To find the pressure that gives TiMoN2 (R-3m) a lattice parameter c of 14.818 Å within 0.010 Å, I ran a series of PET-OMAD-S calculations with UPET 0.3.1. Only a fixed set of settings could be run, namely 0, 3, 6 and 12 GPa.

At 0 GPa, the first calculation yielded 14.850 Å. The last result was too high, and because pressure usually shortens the lattice parameters, the following run used 3 GPa. It returned 14.799 Å. The search ended without a match. The target of 14.818 Å falls between the results for the neighbouring settings 0 GPa and 3 GPa, but both lie outside the tolerance. I report 3 GPa as the closest, at 14.799 Å, and linear interpolation places the target near 1.9 GPa.